### Selecting from crystals of space group Amm2 that contain oxygen by maximum zone-centre phonon frequency without LO shift

The task: find, among 13 crystals of space group Amm2 that contain oxygen, a crystal whose maximum zone-centre phonon frequency without LO shift equals 825.21 cm⁻¹ to within 10.00 cm⁻¹. MACE-MPA-0+D3(BJ) calculations in MACE 0.3.16 handle one candidate at a time. The mean atomic mass is known beforehand for every candidate, as the table shows.

```
candidate   mean atomic mass (u)
Ba2SrTi3O9                    43
MgSiAs2O8                     28
HfTiPb2O6                     74
HfTiAl4O10                    31
NaScHf2O6                     52
SrZr2PbO6                     57
MgSiP2O8                      20
KScHf2O6                      54
Sr2ZrHfO6                     54
KYSn2O6                       46
KHf2TiO6                      54
HfSnPb2O6                     81
BaHf2SnO6                     71
```

Earlier results for crystals of space group Amm2 that contain oxygen show that those with a higher mean atomic mass mostly have a lower maximum zone-centre phonon frequency without LO shift. We use this to guide the choice.

BaHf2SnO6 comes first. Its maximum zone-centre phonon frequency without LO shift is 724.39 cm⁻¹. The result falls short of the target. Next comes KScHf2O6, whose mean atomic mass is lower at 54 u, and it yields 802.06 cm⁻¹. We need a lower mean atomic mass and take NaScHf2O6, with 52 u. It returns 823.55 cm⁻¹. This meets the target 825.21 cm⁻¹, so this crystal is the one we look for. The search ends after three runs.